Screening tin-doped crystals for a target substitution energy

We search 15 tin-doped crystals for a substitution energy of 0.481 eV, allowing 0.100 eV. The candidates are calculated one after another with PBEsol, using VASP.

The change in volume per atom of the candidates, from earlier calculations, is as follows.

```json
[
  {"candidate": "AlGa3Sb4", "crystal structure": "Amm2", "defect": "Sn-doped, cell of 32 atoms", "change in volume (%)": -0.03},
  {"candidate": "Al4Ga2As5P", "crystal structure": "Cm", "defect": "Sn-doped, cell of 36 atoms", "change in volume (%)": 1.44},
  {"candidate": "Zr5Pb3", "crystal structure": "P6_3/mcm", "defect": "Sn-doped, cell of 32 atoms", "change in volume (%)": -0.30},
  {"candidate": "GaCuS2", "crystal structure": "R-3m", "defect": "Sn-doped, cell of 28 atoms", "change in volume (%)": 2.31},
  {"candidate": "Si7Ge", "crystal structure": "Pm", "defect": "Sn-doped, cell of 32 atoms", "change in volume (%)": 1.45},
  {"candidate": "Al2SbAs", "crystal structure": "R3m", "defect": "Sn-doped, cell of 28 atoms", "change in volume (%)": -0.14},
  {"candidate": "Al2Cu", "crystal structure": "P-3m1", "defect": "Sn-doped, cell of 27 atoms", "change in volume (%)": 2.65},
  {"candidate": "TiAl6Mo", "crystal structure": "C2/m", "defect": "Sn-doped, cell of 24 atoms", "change in volume (%)": 1.96},
  {"candidate": "GaAlN2", "crystal structure": "Pmc2_1", "defect": "Sn-doped, cell of 32 atoms", "change in volume (%)": 2.92},
  {"candidate": "Na3AsS4", "crystal structure": "I-43m", "defect": "Sn-doped, cell of 32 atoms", "change in volume (%)": 0.68},
  {"candidate": "Rb3Sb", "crystal structure": "P6_3/mmc", "defect": "Sn-doped, cell of 24 atoms", "change in volume (%)": 1.91},
  {"candidate": "Cu2Sb", "crystal structure": "P4/nmm", "defect": "Sn-doped, cell of 24 atoms", "change in volume (%)": -0.19},
  {"candidate": "Zn2GaCuS4", "crystal structure": "I-42m", "defect": "Sn-doped, cell of 32 atoms", "change in volume (%)": 2.54},
  {"candidate": "MgSc6CdC2", "crystal structure": "Fm-3m", "defect": "Sn-doped, cell of 40 atoms", "change in volume (%)": -0.79},
  {"candidate": "LiAlS2", "crystal structure": "R3m", "defect": "Sn-doped, cell of 28 atoms", "change in volume (%)": 3.24}
]
```

Among tin-doped crystals, a larger change in volume per atom mostly goes with a higher substitution energy, according to earlier results. We use this to choose the next candidate.

1. For the first candidate, Sn-doped Zn2GaCuS4, the calculation gives 1.796 eV.
2. The result is above the target. We therefore turn to a crystal with a smaller change in volume per atom, namely Sn-doped Al4Ga2As5P (1.44 %), and obtain 2.147 eV.
3. The result for Sn-doped Al4Ga2As5P moved away from the target, against the rule of thumb, so the change in volume per atom is not all that counts. The search continues. Since the value is too high, we choose Sn-doped AlGa3Sb4, whose change in volume per atom is smaller, at -0.03 %. Its result is 0.562 eV.

This is the crystal we were looking for, so the search ends here.